### What biaxial strain in the (001) plane gives Cu2SiS3 (Cmc2_1) the band gap we are after

To find the biaxial strain in the (001) plane at which Cu2SiS3 (Cmc2_1) has a band gap of 1.323 eV (within 0.010 eV), I did a series of r2SCAN runs with the unnamed code. I should mention that I'm limited to -3, -2, -1 and 0 %, and runs at any other setting aren't possible.

Starting at 0 %, I obtained 1.538 eV. The first run used a setting at one end of the range, and its result was too high. That leaves only the settings on one side, so I tried −2 % next, which gave 1.408 eV.

Going by a straight line through the two most recent runs, the target should lie near −3.3 %. I used the nearest available setting, −3 %, which gave 1.324 eV. That falls within the tolerance, so no further runs were needed.